Matching a wanted minimum direct gap within crystals that contain sulfur

Among 10 crystals that contain sulfur, one is sought whose minimum direct gap is 0.93 eV within 0.06 eV. Calculations with PBE+D3(BJ) in VASP 6.6.1 are run on one candidate after another. Relaxation of the structures was done separately, with PBE.

The candidates and their known mean atomic mass are as follows.

| candidate | structure | mean atomic mass (u) |
|---|---|---|
| AgBS2 | I-42d | 45.7 |
| MgZn4S5 | R3m | 44.6 |
| Ga2HgS4 | I-4 | 66.9 |
| SrCaTeS | R3m | 71.8 |
| Cd4SeS3 | P3m1 | 78.1 |
| MgCdS2 | P3m1 | 50.2 |
| Ag2S | Cmcm | 82.6 |
| CdZnS2 | R3m | 60.5 |
| LaSO | Cmce | 62.3 |
| Cd5Te2SeS2 | I-4m2 | 96.0 |

Among crystals that contain sulfur, a higher mean atomic mass has mostly gone with a smaller minimum direct gap in earlier results. That guides the choice here.

For SrCaTeS, the first candidate, the calculation gives 2.29 eV. That is above the target. A crystal with a higher mean atomic mass should help, so Cd5Te2SeS2 (96.0 u) is next, giving 0.39 eV. That is too low, so next is a crystal with a lower mean atomic mass. This is Ag2S, at 82.6 u, and it gives 0.92 eV. This crystal meets the target, and we stop.